### Screening crystals of four elements for a required elastic constant C33

Target: an elastic constant C33 of 304.00 GPa, within 20.00 GPa. Candidates: 12 crystals of four elements. Method: PBEsol in the unnamed plane-wave code, one crystal per run.

The mean nearest-neighbour distances of the candidates, known from earlier calculations, are as follows:

| candidate | structure | mean nearest-neighbour distance (Å) |
|---|---|---|
| YSc2BN4 | I4/mmm | 1.8736 |
| Pb4TeSe2S | P3m1 | 2.9223 |
| TiAlCoRh | P4mm | 2.5337 |
| In4SbAs2P | R3m | 2.6266 |
| Mg2SiSnN4 | I-4 | 1.8849 |
| TaWSi2C4 | P3m1 | 1.9412 |
| MnInAsSe | R3m | 2.5356 |
| ZrAlCuAg | P4mm | 2.6654 |
| Ti2RuC2N | P-3m1 | 2.1204 |
| AlGa2In2As5 | R3m | 2.4862 |
| NaLaSn2O6 | P4/mmm | 2.1735 |
| Nb2Cr2CN | P4mm | 2.0401 |

Earlier results for crystals of four elements show that those with a larger mean nearest-neighbour distance mostly have a lower elastic constant C33. We use this to guide the choice of the next candidate. The calculation for Pb4TeSe2S, our first candidate, returns 51.96 GPa. That is below the target, so the next candidate should have a smaller mean nearest-neighbour distance: TiAlCoRh, whose mean nearest-neighbour distance is 2.5337 Å. It gives 317.77 GPa. That result is within the tolerance, so this crystal is the one sought.